Here we're looking for the strain along [001] under uniaxial stress that gives AlFeCo2 (Heusler) a Fermi velocity of 4.497 ×10⁵ m/s, within 0.010 ×10⁵ m/s. The calculations are done with MVS in VASP. The geometries come from an earlier relaxation with r2SCAN. Keep in mind that the choices are -3.6, -2.4, -1.2 and 0 %. We can't do a run at any other setting.

At -2.4 %, the result is 4.393 ×10⁵ m/s.

That's too low, and from one run we can't tell which way to go, so we try -3.6 %. It gives 4.491 ×10⁵ m/s. This result meets the target within the tolerance, and with two runs made, we're finished.